GPAW calculations with PBEsol guide the search. The target is a volume per atom of 30.753 Å³ for In3Sb2P (Imm2), within 0.020 Å³. We vary the strain along [100] under uniaxial stress. We restrict the search to the settings we can compute, which are -1.5, -0.75, 0, +0.75 and +1.5 %.

At 0 % the calculation gives 30.973 Å³. Physics points the way here: stretching a crystal usually gives it more volume. With the value too high, we pick -1.5 %. The result is 30.763 Å³. This lies within the tolerance of the target, so the search ends.